Which of 13 crystals of space group Imm2 has a Debye temperature of 822.7 K, within 20.0 K? We answer this one candidate at a time. Each calculation uses PBE in VASP.

Each candidate's mean nearest-neighbour distance was calculated before. The values are listed here.

| candidate | mean nearest-neighbour distance (Å) |
|---|---|
| AlGa2Sb2As | 2.6032 |
| AlB2P3 | 2.0447 |
| In3AsP2 | 2.5950 |
| Al3AsP2 | 2.3978 |
| Ga2InAsP2 | 2.4499 |
| Si2N2O | 1.6771 |
| Mg6SiGeSn | 2.7871 |
| GaIn2As2P | 2.5122 |
| Al2GaIn2Sb5 | 2.7245 |
| Ga3AsP2 | 2.3980 |
| Ga3SbAsP | 2.4928 |
| Mg4HgTe5 | 2.8224 |
| Al2GaSb2As | 2.5615 |

Among crystals of space group Imm2, a larger mean nearest-neighbour distance mostly goes with a lower Debye temperature. Earlier results show this. We use it to pick the next candidate. Mg6SiGeSn is calculated first. Its Debye temperature is 417.9 K. Too low. The next candidate needs a smaller mean nearest-neighbour distance. We take AlB2P3, at 2.0447 Å. The result is 793.5 K. The value is too low. We choose Si2N2O, whose mean nearest-neighbour distance is smaller, at 1.6771 Å. It returns 815.6 K. This crystal is the one we were looking for. The search ends.